The question was which of 10 crystals of space group R32 had a shear modulus of 62.94 GPa, within 2.00 GPa. We calculated the shear modulus one candidate at a time, with SevenNet-0 in SevenNet. The table below gave the formation energy for every candidate, taken from earlier calculations.

```
candidate,formation energy (eV/atom)
Co5Pd,0.04
GaBiO3,-1.42
Na3LiTa4O12,-2.69
Ti3Nb3Bi2,-0.06
MgGeO3,-2.10
ScIn3O6,-2.08
Co2NiRh3,0.08
Ba3Cu3SiGe2,-0.37
Sc2GaInO6,-2.60
NaLi3Ta4O12,-2.71
```

Earlier work on crystals of space group R32 had shown that a higher formation energy mostly meant a lower shear modulus, so we chose accordingly.

Our first calculation was for Ti3Nb3Bi2 and gave a shear modulus of 27.49 GPa.

To bring the value up, the next pick had a lower formation energy. It was ScIn3O6, whose formation energy was -2.08 eV/atom, and the result was 56.63 GPa.

Going by a straight line through the two latest results, we wanted a formation energy near -2.52 eV/atom. That pointed to Sc2GaInO6, with -2.60 eV/atom, which gave 61.17 GPa.

So this crystal was the one, and the search ended.